## Finding the biaxial strain in the (100) plane that gives TeSeO4 (Ima2) a chosen minimum direct gap

Here the minimum direct gap of TeSeO4 (Ima2) should come out at 3.207 eV, within 0.010 eV. The unknown is the biaxial strain in the (100) plane. We search for it with r2SCAN runs in GPAW 26.7.0. Only a fixed set of settings is allowed: -4.5, -3, -1.5 and 0 %.

At -1.5 %, the starting point, the value is 3.389 eV.

The result lies above the target, and one run gives no direction. So we also run at -3 %, which gives 3.306 eV.

From the last two runs, a linear estimate gives roughly -4.8 %. The closest setting we can use is -4.5 %. There the value is 3.210 eV.

The target is met, so the search finishes.

The runs above are summarised in the table that follows, in the order in which they were made.

```
strain (%),minimum direct gap (eV)
-1.5,3.389
-3,3.306
-4.5,3.210
```